One candidate at a time, the bulk modulus of 13 crystals of space group Cmcm is calculated with MACE-MPA-0+D3(BJ) in MACE 0.3.16 until one comes to 161.4 GPa, within 5.0 GPa. Earlier calculations give the formation energy of each candidate:

| candidate | formation energy (eV/atom) |
|---|---|
| CdAgPO4 | -1.70 |
| PbGeO3 | -1.54 |
| SiPbO3 | -2.02 |
| CuAgS | -0.11 |
| CaAgPO4 | -2.40 |
| SnPbO3 | -1.64 |
| MgAgPO4 | -2.19 |
| SrAgPO4 | -2.37 |
| BaSrZr2O6 | -3.47 |
| Lu3NbO7 | -3.55 |
| LiAgS | -0.69 |
| Ge3N2O3 | -1.03 |
| CuAgSe | -0.02 |

Trend from earlier results, limited to crystals of space group Cmcm: higher formation energy, mostly lower bulk modulus. Candidates are picked accordingly.

The search starts with BaSrZr2O6, which gives 150.5 GPa. To bring the value up, Lu3NbO7 is taken next, with a lower formation energy of -3.55 eV/atom. It gives 164.7 GPa. This is the crystal sought, and the search ends.